Using r2SCAN in the unnamed code, we go through 10 crystals that contain cadmium one by one, looking for a maximum zone-centre phonon frequency without LO shift of 147.1 cm⁻¹ within 20.0 cm⁻¹. We already have the volume per atom for all candidates from earlier calculations. Here they are:

\begin{tabular}{lrr}
\hline
candidate & structure & volume per atom (Å³) \\
\hline
MgCdO2 & I-42d & 13.838 \\
MgCd5S6 & Cm & 24.905 \\
CdTe & wurtzite & 35.289 \\
Zn3CdTe4 & Pmm2 & 30.123 \\
Mg2ZnCd2Te5 & R3m & 33.306 \\
Cd5Se2S3 & R3m & 26.725 \\
CdCo6Hg2Si3 & Cmmm & 12.534 \\
SrCdSnH2 & P3m1 & 19.408 \\
Ti2CdGeO6 & R3 & 12.249 \\
Cd3Br2Cl2F2 & Fmmm & 28.557 \\
\hline
\end{tabular}

In earlier results for crystals that contain cadmium, the ones whose volume per atom is larger mostly have a maximum zone-centre phonon frequency without LO shift that is lower, so the volume per atom is a useful guide here. We start with CdCo6Hg2Si3, which gives a maximum zone-centre phonon frequency without LO shift of 391.7 cm⁻¹. The result is too high, so the next volume per atom should be larger. SrCdSnH2 has 19.408 Å³. It gives 1388.2 cm⁻¹. This time the rule of thumb did not hold: SrCdSnH2 took us further from the target. So the volume per atom is not all that matters here. The search goes on. Being too high, this points towards a larger volume per atom. The candidate CdTe, with a volume per atom of 35.289 Å³, gives 142.1 cm⁻¹. This crystal meets the requirement, which finishes the search after three runs.